# Among crystals of space group R3: a crystal with a target minimum optical phonon frequency

Here, 12 crystals of space group R3 are candidates. One of them should have a minimum optical phonon frequency of 67.2 cm⁻¹, within 5.0 cm⁻¹. The candidates are calculated one by one with PET-MAD-S 1.6+D3(BJ), using UPET.

The bulk modulus of each candidate is known from earlier calculations. The values are listed below.

\begin{tabular}{lr}
\hline
candidate & bulk modulus (GPa) \\
\hline
InSbI6 & 13 \\
Li2BiSbO6 & 130 \\
SiBPN4 & 212 \\
Ru4Ge3Sn & 156 \\
Li2VBiO6 & 115 \\
BiSbI6 & 12 \\
ScSbI6 & 12 \\
Al2Ga3InP6 & 80 \\
ZrHfTiS6 & 41 \\
Al3Ga3WO12 & 228 \\
Ru4Ge3Pb & 148 \\
NaLiZrMoO6 & 95 \\
\hline
\end{tabular}

Earlier results for crystals of space group R3 show that those with a higher bulk modulus mostly have a higher minimum optical phonon frequency. This is used to guide the choice.

A first calculation is made for Li2VBiO6. It gives 168.1 cm⁻¹. Too high a value is found. Next comes BiSbI6, whose bulk modulus is lower, at 12 GPa. The result is 38.3 cm⁻¹. The last two results are joined by a straight line. It meets the target near a bulk modulus of 35 GPa. So ZrHfTiS6 is taken, at 41 GPa, and gives 66.9 cm⁻¹. The crystal sought has therefore been found.